We set out to find which of 8 crystals of space group Pmc2_1 has a formation energy of -1.0834 eV/atom, within 0.0300 eV/atom, calculating the formation energy with LDA in SIESTA for one candidate at a time.

The mean nearest-neighbour distance of each candidate is known from earlier calculations and is listed in the table below.

```
candidate  mean nearest-neighbour distance (Å)
TaVGe4                                  2.5672
FeCoB2                                  1.9472
Cu2BrCl                                 2.2929
GaInAsP                                 2.4172
InAlN2                                  1.9440
TiVO4                                   1.8059
VIrSi2                                  2.3336
TaIrSi2                                 2.4025
```

Since earlier work on crystals of space group Pmc2_1 found that a larger mean nearest-neighbour distance usually accompanies a higher formation energy, the candidates were chosen with this in mind.

A first calculation, for GaInAsP, yielded a formation energy of -0.2707 eV/atom.

That was higher than wanted, so the search continued with Cu2BrCl, which has a smaller mean nearest-neighbour distance at 2.2929 Å. Its result was -0.4737 eV/atom.

Following a straight line through the previous two results, we looked for a mean nearest-neighbour distance near 1.9196 Å. The best match left was InAlN2, with 1.9440 Å, and it gave -1.0963 eV/atom.

With this result the sought crystal had been found, and no further candidates were examined.